### Finding the pressure at which NbAlRu2 (Heusler) reaches a target elastic constant C44

Goal: find the pressure that gives NbAlRu2 (Heusler) an elastic constant C44 of 133.2 GPa, to within 1.0 GPa. Method: PET-OMAD-S in UPET 0.3.1. The available settings are 0, 3, 6, 9 and 12 GPa. No other values can be run.

At 12 GPa, the first run gives 144.1 GPa.

The first run used the setting at one end of the range, and its value came out too high. Only settings on one side remain, so 6 GPa is next. It gives 133.8 GPa. This is within the tolerance. The search ends after two runs.